The strain along [100] under uniaxial stress at which the volume per atom of TiTaCo6 (P4/mmm) reaches 11.422 Å³, within 0.010 Å³, is sought by calculations with PBEsol in GPAW. No settings other than -3, -1.5, 0, +1.5 and +3 % were considered in the runs.

The search is started at 0 %, which gives 11.333 Å³. It is known that stretching a crystal usually gives it more volume. As the current value is too low, +3 % is run next and gives 11.445 Å³. Since the target is bracketed by the runs at 0 % and +3 %, the next run is made at +1.5 %, between the two. It yields 11.386 Å³. The results for the neighbouring settings +1.5 % and +3 % bracket the target of 11.422 Å³, and no setting in between is available. Neither is within the tolerance. +3 % is closest, with 11.445 Å³. By linear interpolation the target corresponds to about +2.4 %.

The table below gives every run in the order performed.

| strain (%) | volume per atom (Å³) |
|---|---|
| 0 | 11.333 |
| 3 | 11.445 |
| 1.5 | 11.386 |